I want to find the pressure at which the minimum direct gap of Al2GaInSb4 (Pmm2) reaches 1.48 eV, within 0.01 eV, using HSE06@PBE calculations in GPAW. The structures are not relaxed at this level. I took them from a PBEsol relaxation done beforehand. I can only run the calculations at 0, 1, 2, 3 and 4 GPa.

First setting tried: 0 GPa. Result: 1.22 eV. My starting point was already at the end of the range, and the result there was too low. That leaves only one direction to go, so the next run was 1 GPa, which gave 1.33 eV. The last two runs, joined by a straight line, point to about 2.4 GPa. The closest I can take is 2 GPa, which gives 1.42 eV. Drawing a straight line through the last two points puts the target near 2.7 GPa. At 3 GPa, the nearest available, the result is 1.48 eV. Good enough: the result is within tolerance, and I made four runs in total.

Here are all the runs described above, in the order I made them.

```
pressure (GPa)  minimum direct gap (eV)
0                                  1.22
1                                  1.33
2                                  1.42
3                                  1.48
```